### Finding the biaxial strain in the (100) plane at which Ca2SiO4 (Pnma) reaches a set minimum direct gap

Sought is the biaxial strain in the (100) plane that brings the minimum direct gap of Ca2SiO4 (Pnma) to 4.241 eV, to within 0.005 eV, as calculated with LDA in CP2K. The crystal structures were relaxed beforehand with another method, PBEsol. Runs can be done only at -2, -1, 0, +1 and +2 %.

Starting at 0 %, the result is 4.202 eV.

The result lies below the target. To find the direction, a second run is made at −2 %: 4.254 eV.

The target lies between the results at −2 % and 0 %, so −1 %, between the two, comes next and gives 4.242 eV.

This is within the tolerance, so the search ends here.